The share of Ga replaced by Al at which Ga2O3 (C2/m) reaches the refractive index I was after

My question here is simple: what share of Ga replaced by Al brings the refractive index of Ga2O3 (C2/m) to 1.787, give or take 0.010? To find out, I ran PBEsol calculations in VASP. I could only run the calculations at 0, 25, 50, 75 and 100 %, so the answer has to come from those settings.

I began with 50 %, which gives 1.896.

That is too high, and one run does not tell me which way to go, so I tried 75 % next. It gives 1.842.

That step went the right way but not far enough, so I went further, to 100 %. It gives 1.786.

This falls within the tolerance, and I stopped there.

Laid out in one place, and in the order in which they were made, the runs look like this.

| share replaced (%) | long-wavelength refractive index |
|---|---|
| 50 | 1.896 |
| 75 | 1.842 |
| 100 | 1.786 |